For CsPbI3 (cubic perovskite), I searched for the pressure that gives a band gap of 1.34 eV within 0.03 eV, using PBE in VASP. Only 0, 1, 2, 3 and 4 GPa can be run, and nothing in between.

The initial calculation at 0 GPa gives 1.49 eV.

Result of the first run is too high, and it was taken at the outermost setting. The search therefore continues on the only side left, with 2 GPa, giving 1.15 eV.

From a linear estimate the target lies at about 0.9 GPa, so next is 1 GPa, the closest available. It gives 1.32 eV.

That is within the tolerance of the target, so the search stops here after three runs.

The full list of runs, in order of execution:

```
pressure (GPa)	band gap (eV)
0	1.49
2	1.15
1	1.32
```